Crystals of three elements with a chosen shear modulus

Here we look for a crystal among 13 crystals of three elements with a shear modulus of 78.69 GPa, within 4.00 GPa, calculating the shear modulus with PET-OMat-S in UPET 0.3.1 candidate by candidate. Here are the candidates together with their mean nearest-neighbour distance, as found in earlier calculations.

| candidate | mean nearest-neighbour distance (Å) |
|---|---|
| Al8Pt3Ru5 (Pm-3m) | 2.58 |
| InSnBi (I4mm) | 3.35 |
| Zn5Ni4Pt (C2/m) | 2.51 |
| K2ReBr6 (Fm-3m) | 2.81 |
| LaPd2Ge3 (P6/mmm) | 2.78 |
| Zr2Ta3N5 (I4/mmm) | 2.22 |
| InCuAu2 (P4/mmm) | 2.88 |
| NbWC2 (P4/mmm) | 2.22 |
| V3Mn3Sn2 (P-6m2) | 2.53 |
| In4SbAs3 (P-43m) | 2.72 |
| BaPd2Bi2 (P4/mmm) | 2.99 |
| Ge6Te5Se (Cm) | 2.79 |
| TaNbCo4 (R-3m) | 2.51 |

Earlier results for crystals of three elements show that those with a larger mean nearest-neighbour distance mostly have a lower shear modulus, which helps guide the choice.

First up is InCuAu2, with a result of 19.40 GPa. To bring the value up, a crystal with a smaller mean nearest-neighbour distance is needed. Zn5Ni4Pt, with a mean nearest-neighbour distance of 2.51 Å, gives 57.62 GPa. Too low. Moving to a smaller mean nearest-neighbour distance, the next choice is Zr2Ta3N5 (2.22 Å), which yields 79.12 GPa. This crystal is within the tolerance, and the search is complete.